Which of 15 crystals that contain zinc has a Debye temperature of 181 K, to within 10 K? To answer this, the Debye temperature is calculated for one candidate at a time, with PBEsol in VASP. The table below gives the mean atomic mass of each candidate, which is known in advance.

\begin{tabular}{lr}
\hline
candidate & mean atomic mass (u) \\
\hline
ZnPbS2 (R-3m) & 84.17 \\
MgZn2Al3Sb3Te3 (Cm) & 82.01 \\
ZnAlSbSe (R3m) & 73.27 \\
ZnAlSbTe (R3m) & 85.43 \\
MgZnSn (half-Heusler) & 69.46 \\
Zn4TeS3 (P3m1) & 60.66 \\
Zn2CdHgTe4 (P-42m) & 119.27 \\
ZnHg3S4 (P-43m) & 99.42 \\
MgZnAl4S8 (F-43m) & 32.44 \\
Zn2SeS (R-3m) & 60.45 \\
ZnFe3C (Pm-3m) & 48.99 \\
ZnGeN2 (R3m) & 41.51 \\
MgZnHgS3 (P3m1) & 64.41 \\
Zn3BeSeS3 (P3m1) & 47.54 \\
ZnCd3S4 (P-4m2) & 66.36 \\
\hline
\end{tabular}

Since earlier results for crystals that contain zinc show the Debye temperature mostly to be lower when the mean atomic mass is higher, the candidates are chosen with this in mind.

The first candidate is MgZnSn, whose Debye temperature comes out as 259 K. Since the value exceeds the target, the next candidate should have a higher mean atomic mass. This is ZnPbS2, at 84.17 u, which yields 228 K. Assuming a straight line through the last two results gives an estimated mean atomic mass of 106.47 u. Of the candidates still open, ZnHg3S4, with 99.42 u, is closest. It gives 193 K. That is too high, so the next candidate is a crystal with a higher mean atomic mass: Zn2CdHgTe4, whose mean atomic mass is 119.27 u. It gives 179 K. The result fits the target, so this is the crystal in question. In all, four runs were made.